At what biaxial strain in the (001) plane is the minimum direct gap of CsHgF3 (cubic perovskite) 4.294 eV, to within 0.010 eV? We find out with HSE06+D3(BJ) calculations in the unnamed code. A prior relaxation with PBE supplies the structures used here. Runs are possible only at -1, 0, +1 and +2 %.

The first run, at 0 %, gives 4.498 eV. This exceeds the target, but one result cannot say which way to move. A second run at +1 % gives 4.398 eV.

By a straight line through the two latest runs, the target falls at about +2.0 %. The closest setting, +2 %, yields 4.295 eV. With this result inside the tolerance, the search ends. It takes three runs in all.